At which share of Hf replaced by Zr does the density of Hf3AlN (Cmcm) come to 8.1 g/cm³, within 0.3 g/cm³? I answered this with PET-OMAD-S calculations in UPET. The settings are limited to 0, 33.3, 66.7, 83.3 and 100 %, so any run has to use one of them.

The search began at 83.3 %, with a result of 7.0 g/cm³.
The result lies below the target, but one run says nothing about the direction, so I added a run at 66.7 %. That gave 7.9 g/cm³.
Since this lies within the tolerance, no further runs were needed. The search took two runs in total.